The question is which of 8 crystals of space group I-4 has a Young's modulus of 47.5 GPa, to within 3.0 GPa. To answer it, we calculate the Young's modulus candidate by candidate, using PET-OMat-S in UPET. Earlier calculations give us the mean nearest-neighbour distance of every candidate, listed here:

\begin{tabular}{lr}
\hline
candidate & mean nearest-neighbour distance (Å) \\
\hline
AlInCu2Te4 & 2.64 \\
BAsO4 & 1.52 \\
LiMnAsO4 & 1.82 \\
Zn2SiGeP4 & 2.31 \\
ZrSi4GeN8 & 1.78 \\
ZnAlCdAgS4 & 2.36 \\
MnCuAgSiTe4 & 2.63 \\
BeSO4 & 1.51 \\
\hline
\end{tabular}

Earlier results for crystals of space group I-4 show that those with a larger mean nearest-neighbour distance mostly have a lower Young's modulus. We use this to guide our choice.

For BeSO4, the first one we try, the Young's modulus is 83.6 GPa. Too high. So we look for a larger mean nearest-neighbour distance and choose LiMnAsO4, at 1.82 Å. Its result is 46.0 GPa. This is the one we were after, with the target of 47.5 GPa met, and the search ends after two runs.